### A hunt through crystals of space group P2_1/m that contain oxygen for a given formation energy

Among 11 crystals of space group P2_1/m that contain oxygen, we search for one with a formation energy of -1.14 eV/atom, within 0.06 eV/atom, calculating each candidate in turn with PBE+D3(BJ) in GPAW 26.7.0.

For each candidate, the table lists the mean atomic mass, which is known beforehand.

| candidate | mean atomic mass (u) |
|---|---|
| CdSnO2 | 66 |
| ZnSnO2 | 54 |
| CdPbO2 | 88 |
| CdBiClO2 | 78 |
| Cu2BiSbO4 | 65 |
| Nb2O5 | 38 |
| SbPO4 | 36 |
| MgSnO2 | 44 |
| TaVO5 | 45 |
| ZnSn2O3 | 58 |
| Bi2BrClO2 | 94 |

Earlier data on crystals of space group P2_1/m that contain oxygen suggest that the mean atomic mass and the formation energy rise together: a higher mean atomic mass mostly comes with a higher formation energy. The choice of candidates follows this.

The search starts with ZnSnO2. Its formation energy is -1.23 eV/atom. The result falls short. The next candidate, ZnSn2O3, has a higher mean atomic mass of 58 u and yields -1.22 eV/atom. Drawing a straight line through the latest two points, we expect the target at a mean atomic mass of about 90 u. CdPbO2, with 88 u, is the nearest choice and returns -0.93 eV/atom. A straight line through the last two results puts the target at a mean atomic mass of about 66 u. Of the remaining candidates, CdSnO2 comes nearest with 66 u, and it gives -1.13 eV/atom. That matches the target of -1.14 eV/atom, and the search ends after four runs.